At which pressure does the volume per atom of Sc2O3 (R-3c) reach 11.338 Å³, within 0.020 Å³? We answer this with PBEsol calculations in VASP 6.6.1. Only the settings 0, 2, 4 and 6 GPa can be computed, and the search is restricted to them.

The first run, at 0 GPa, gives 11.574 Å³. Setting 4 GPa is tried next and gives 11.334 Å³. The choice follows from the last result being too high, since pressure lowers the volume per atom. The result is close enough to 11.338 Å³, and no further runs are needed.